### Setting the band gap of SrO (rock salt) by adjusting the biaxial strain in the (001) plane

The task is to find the biaxial strain in the (001) plane at which SrO (rock salt) has a band gap of 4.893 eV, to within 0.006 eV. The band gap is calculated with HSE06@PBE in GPAW. Before these calculations, the structures had been relaxed with PBEsol. Runs are possible at -3, -2, -1 and 0 % and at no other setting.

We start at 0 %. The result is 5.018 eV.

Next comes -1 %, which gives 4.975 eV. It is chosen because the first run, made at the extreme setting, gave a value that was too high, so only settings on the opposite side are left to try.

The linear estimate from the last two runs is about -2.9 %. The closest setting we can use is -3 %, and there the result is 4.892 eV.

Since this value lies within the tolerance, no further run is needed.